Objective: identify which of 10 crystals that contain fluorine has a minimum direct gap of 5.1 eV, within 0.2 eV. The minimum direct gap is calculated with PBE in FLEUR MaX-R8.1, one candidate at a time. The table below gives the mean atomic mass of every candidate, which is known beforehand.

```
candidate         structure  mean atomic mass (u)
MgF2                   Imma                    21
BaLiF3     cubic perovskite                    40
SnF2               P4_12_12                    52
LuTaN2F2              P-4m2                    70
InF3                   R-3c                    43
BaF2               fluorite                    58
LuScF6                P-3m1                    42
Ca3CdF8                Cmmm                    32
Ag2BrF               P4/nmm                    79
TaO2F              P4_2/mmc                    58
```

The choice of candidate follows a trend seen in earlier results for crystals that contain fluorine. There, a higher mean atomic mass mostly comes with a smaller minimum direct gap.

The first candidate is MgF2, with a minimum direct gap of 6.5 eV. To bring the value down, a crystal with a higher mean atomic mass is taken: Ca3CdF8, at 32 u. Its result is 5.1 eV. This crystal satisfies the requirement, so no further candidates are checked. Total: two runs.